The question is which of 13 crystals with the zinc-blende structure has a refractive index of 1.475, to within 0.060. Candidates are calculated one after the other with PBEsol in VASP 6.6.1. Earlier calculations give the band gap of each candidate. The values are listed below.

| candidate | band gap (eV) |
|---|---|
| ZnS | 2.09 |
| NaBr | 4.15 |
| BP | 1.11 |
| GaP | 1.45 |
| MgS | 3.33 |
| BeS | 2.91 |
| BeSe | 2.46 |
| GeC | 1.53 |
| AlP | 1.45 |
| ScP | 1.51 |
| MgO | 3.50 |
| KBr | 4.33 |
| LiI | 4.32 |

Earlier work on crystals with the zinc-blende structure links the band gap to the refractive index inversely. Where the band gap is larger, the refractive index mostly falls. This guides the selection.

The search starts with MgO, which gives 1.749.

The value exceeds the target, so the search moves to a larger band gap. The next candidate, NaBr, has 4.15 eV. It yields 1.535.

It meets the target of 1.475 within the tolerance. The search ends after two runs.